We have 12 crystals that contain titanium and want one whose elastic constant C33 is 454.6 GPa, give or take 10.0 GPa. The elastic constant C33 is calculated with PET-OMat-S in UPET 0.3.1, one candidate at a time. We already have the formation energy for all candidates from earlier work, as follows.

| candidate | structure | formation energy (eV/atom) |
|---|---|---|
| TiMoC | I-4m2 | -0.414 |
| TiNbH4 | R-3m | -0.382 |
| TiMoCN | P4/mmm | -0.653 |
| Hf2TiVN4 | P4mm | -1.590 |
| Ti4MoN5 | R-3m | -1.466 |
| HfTi3CN3 | R3m | -1.564 |
| TiAl2GaSb4 | P-4m2 | -0.025 |
| TiMo2 | I4/mmm | -0.146 |
| TiZnNiCu | P4mm | -0.226 |
| HfTiN2 | P-3m1 | -1.484 |
| Hf4TiNbN6 | P3m1 | -1.663 |
| TiCoRuSi6 | I4mm | -0.338 |

Previous calculations on crystals that contain titanium show a pattern: where the formation energy is higher, the elastic constant C33 is mostly lower. This steers our choice.

The search opens with TiAl2GaSb4. Its elastic constant C33 is 70.0 GPa.

Too low. Going to a lower formation energy, we tried Hf2TiVN4 (-1.590 eV/atom) and got 461.1 GPa.

So this is the crystal we were looking for, and the search ends after two runs.